### Matching a required density within crystals that contain nitrogen

The density of 10 crystals that contain nitrogen is calculated one candidate at a time, with PET-OMat-S in UPET 0.3.1, until one reaches 10.74 g/cm³ within 0.30 g/cm³.

The following table gives the known mean atomic mass of each candidate.

```
candidate          mean atomic mass (u)
Sc3GaIn2N6 (Pm)                      43
Y2Sc5InN8 (Cmmm)                     39
Y4PN3 (Pm-3m)                        54
Zr2Hf2TiN5 (R-3m)                    66
AlGa2P2N (I-4m2)                     40
Al4SbAs2N (Pm)                       49
Al3InN4 (P4/mmm)                     31
ZrTaN2 (P-3m1)                       75
Si3Ge2SnN8 (C2)                      33
Ta4N5 (I4/m)                         88
```

Within crystals that contain nitrogen, earlier results show mean atomic mass and density mostly rising together, a higher mean atomic mass with a higher density. This guides the search.

The search starts with Sc3GaIn2N6, which gives 6.08 g/cm³.

The result lies below the target, so ZrTaN2 is tried next, as its mean atomic mass is higher (75 u). It gives 10.59 g/cm³.

This meets the target within the tolerance, so the search ends here with this crystal.